Among 13 crystals of two elements, a crystal with a volume per atom of 30.2 Å³ (tolerance 0.9 Å³) is sought. Each candidate is calculated separately with PBE+TS in VASP 6.6.1.

For guidance, the previously known mean atomic mass of each candidate is listed.

| candidate | structure | mean atomic mass (u) |
|---|---|---|
| MoSe2 | P6_3/mmc | 84.6 |
| TaS2 | CdI2 type | 81.7 |
| SnTe | rock salt | 123.2 |
| FeO | rock salt | 35.9 |
| CoO | WC type | 37.5 |
| HgTe | zinc blende | 164.1 |
| GeH | P-3m1 | 36.8 |
| ScAl3 | Cu3Au type | 31.5 |
| GaAs | Amm2 | 72.3 |
| GaAs | zinc blende | 72.3 |
| PbSe | rock salt | 143.1 |
| BeTe | zinc blende | 68.3 |
| ScGa3 | Cu3Au type | 63.5 |

Among crystals of two elements, a higher mean atomic mass has mostly gone with a larger volume per atom in earlier results. The next candidate is chosen on this basis.

Candidate 1: GeH. Calculated volume per atom: 17.7 Å³. Since the value falls short of the target, the search moves to a higher mean atomic mass. TaS2, at 81.7 u, gives 18.6 Å³. The value is too low. PbSe, with its higher mean atomic mass of 143.1 u, is calculated next and yields 29.4 Å³. This crystal is the one sought, and the search ends.